For BN (single layer), I need the share of B replaced by Al that brings the ionisation energy to 6.62 eV, within 0.02 eV. The runs use HSE06 in VASP. The structures were relaxed beforehand with PBEsol. Only 0, 25, 50, 75 and 100 % can be computed, so I stay with those.

The first run, at 100 %, gives 6.13 eV. Since the first run sat at an extreme setting and gave too low a value, only one direction is left to search. The next run used 50 %. It gave 6.19 eV. Right direction, but not far enough. I go on to 25 %. It gives 6.39 eV. Still short of the target. I move further, to 0 %: 6.62 eV. This result is within the tolerance, so no further runs are needed.